Let us find, among 9 sheets that contain germanium, one whose band gap is 2.06 eV within 0.10 eV. We calculate the candidates one by one with PBEsol in the unnamed code.

From earlier calculations we already know the mean nearest-neighbour distance of every candidate:

```
candidate      mean nearest-neighbour distance (Å)
GeO                                         1.9420
TiGePTe2                                    2.6454
CaGeSe3                                     2.7007
Ge4NClF4                                    1.9688
TiGeO3                                      1.9163
GeSe                                        2.5008
ZnGeSn2O4                                   2.0066
MgGeSn2O4                                   2.0251
GeSnSb4Te4Se4                               2.8417
```

To choose the next candidate, we use a trend from earlier results for sheets that contain germanium: where the mean nearest-neighbour distance is larger, the band gap is mostly smaller. Our first calculation is for CaGeSe3, and it gives a band gap of 0.00 eV. This is too low, so a crystal with a smaller mean nearest-neighbour distance is chosen next: MgGeSn2O4, with a mean nearest-neighbour distance of 2.0251 Å. It gives 2.50 eV. Too high a result points to a larger mean nearest-neighbour distance, and GeSe, at 2.5008 Å, is calculated next, yielding 0.89 eV. At this point the exercise has a clear outcome. Following the rule, the wanted crystal should have a mean nearest-neighbour distance from 2.0251 Å to 2.5008 Å, but no untried candidate lies in that interval. Of the crystals we did compute, MgGeSn2O4 came nearest, with 2.50 eV. In all, the search took three runs.